Finding a crystal with a given effective hole mass among crystals of space group Fd-3m that contain oxygen

Question: which of 10 crystals of space group Fd-3m that contain oxygen has an effective hole mass of 0.64 mₑ, within 0.06 mₑ? The effective hole mass is calculated for one candidate at a time with PBEsol in the unnamed code.

Known band gap per candidate, taken from previous calculations:

| candidate | band gap (eV) |
|---|---|
| Hf2Sb2O7 | 2.160 |
| La2Mn2O7 | 0.786 |
| Lu2Zr2O7 | 2.198 |
| La2Sn2O7 | 2.845 |
| Y2Mn2O7 | 1.171 |
| La2Ti2O7 | 2.896 |
| Gd2Ti2O7 | 2.752 |
| Sn2Sb2O7 | 1.990 |
| Sn2As2O7 | 2.298 |
| Ti2Sb2O7 | 1.928 |

For crystals of space group Fd-3m that contain oxygen, band gap and effective hole mass have mostly moved in opposite directions in earlier results: a larger band gap, a smaller effective hole mass. Candidates are picked accordingly.

Starting with Lu2Zr2O7, the effective hole mass comes out as 1.22 mₑ. Since the value is above the target, Gd2Ti2O7 follows, with its larger band gap of 2.752 eV. It gives 1.32 mₑ. Gd2Ti2O7 does not follow the rule of thumb: its result is further from the target. Other factors besides the band gap play a part. Since the value is above the target, La2Ti2O7 follows, with its larger band gap of 2.896 eV. It gives 0.66 mₑ. This crystal meets the target within tolerance, found after three runs. End of search.